**Shear modulus screening across crystals of space group Pmm2 that contain antimony**

Among 15 crystals of space group Pmm2 that contain antimony, a crystal with a shear modulus of 35.3 GPa ± 0.8 GPa is sought. Candidates are calculated one by one with PET-OMat-S in UPET. Table: mean nearest-neighbour distance of the candidates, from earlier calculations.

<table>
<tr><th>candidate</th><th>mean nearest-neighbour distance (Å)</th></tr>
<tr><td>GaIn3Sb2As2</td><td>2.69</td></tr>
<tr><td>In4SbAs3</td><td>2.70</td></tr>
<tr><td>Ga3SbAsP</td><td>2.50</td></tr>
<tr><td>In4Sb2AsP</td><td>2.73</td></tr>
<tr><td>GaInSbP</td><td>2.56</td></tr>
<tr><td>In4SbAs2P</td><td>2.66</td></tr>
<tr><td>Al6Sb3AsP2</td><td>2.50</td></tr>
<tr><td>Ag12Sn3Sb</td><td>2.98</td></tr>
<tr><td>Ga3In2BSb6</td><td>2.59</td></tr>
<tr><td>Al2SbAs</td><td>2.55</td></tr>
<tr><td>Sr2InSbS6</td><td>2.57</td></tr>
<tr><td>AlGa3SbAsP2</td><td>2.45</td></tr>
<tr><td>GaCu6Sb</td><td>2.60</td></tr>
<tr><td>AlIn3SbAsP2</td><td>2.55</td></tr>
<tr><td>Al6Sb3As2P</td><td>2.52</td></tr>
</table>

Earlier results for crystals of space group Pmm2 that contain antimony show that those with a larger mean nearest-neighbour distance mostly have a lower shear modulus. This guides the choice of candidates.

1. The first candidate is Ag12Sn3Sb. Its shear modulus comes out as 16.5 GPa.
2. The result is too low. In4SbAs2P, with a smaller mean nearest-neighbour distance of 2.66 Å, follows and gives 24.7 GPa.
3. Below target, so the next choice is Ga3SbAsP, with a smaller mean nearest-neighbour distance of 2.50 Å. It yields 35.7 GPa.

This crystal satisfies the tolerance for the target value 35.3 GPa, which ends the search after three runs.